At which strain along [111] under uniaxial stress does the maximum zone-centre phonon frequency without LO shift of CdTe (zinc blende) reach 132.49 cm⁻¹, within 0.50 cm⁻¹? PET-MAD-S 1.6 calculations in UPET 0.3.1 answer this. The accessible settings are limited to -4.5, -3, -1.5 and 0 %.

The first run, at −3 %, gives 139.29 cm⁻¹. One run cannot show the direction for a value above the target. A run at −4.5 % is added and gives 141.36 cm⁻¹.

The last step went the wrong way. The next run, on the other side at 0 %, gives 132.16 cm⁻¹. That result meets the target of 132.49 cm⁻¹ within the tolerance. The search stops after three runs. By interpolation, the setting for exactly 132.49 cm⁻¹ is about −0.14 %.